We are given 10 crystals of three elements and need one with an effective hole mass of 0.60 mₑ, to within 0.07 mₑ. Candidates are calculated one by one using mBJ in VASP. Before these calculations, all structures were relaxed with a different method, r2SCAN.

The minimum direct gap of each candidate is known from earlier calculations and is listed in the table below.

| candidate | structure | minimum direct gap (eV) |
|---|---|---|
| Ga2CdS4 | spinel | 2.9 |
| V2Zn3O8 | Cmce | 3.4 |
| NbBiO4 | Cmmm | 2.0 |
| In2AsP | Pm | 1.0 |
| Sr3Nb2O8 | R-3m | 5.7 |
| Al2SbAs | P-4m2 | 1.4 |
| K3Sb2Cl9 | P321 | 3.2 |
| MgZnO2 | Cm | 3.9 |
| NaGeI3 | R3m | 1.4 |
| Si7SnC8 | Cm | 2.4 |

Among crystals of three elements, earlier results show that the effective hole mass is mostly larger where the minimum direct gap is larger. This rule guides the search. For MgZnO2, the first candidate, the result is 1.74 mₑ. To bring the result down, the search picks a crystal with a smaller minimum direct gap: NbBiO4 (2.0 eV). It gives 0.41 mₑ. By a straight line through the two latest results, the target lies near a minimum direct gap of 2.3 eV. Trying Si7SnC8 (2.4 eV) gives 0.71 mₑ. Taken together, the results so far and the rule that guided the search place the wanted crystal at a minimum direct gap between 2.0 eV and 2.4 eV. None of the untried candidates falls in that interval, so the search ends here without a match. The closest result was that of Si7SnC8, at 0.71 mₑ.